What biaxial strain in the (0001) plane gives CsBa2AsBr2 (P-6m2) the band gap we are after

The question was at which biaxial strain in the (0001) plane the band gap of CsBa2AsBr2 (P-6m2) reaches 1.03 eV, to within 0.01 eV. I've tried to answer it with PBEsol calculations in GPAW. We can run at -1.5, -0.75, 0, +0.75 and +1.5 %, but not at anything in between or beyond those.

At 0 %, the starting point, the result was 1.05 eV.

Too high, then, though from one point there's no telling which way to go. I therefore did a second run at -1.5 %, which came out at 0.99 eV.

Drawing a straight line through the last two results gives about -0.50 % for the target. The closest setting I could use was -0.75 %, and there the result was 1.03 eV.

That falls within the tolerance, so no further runs were needed.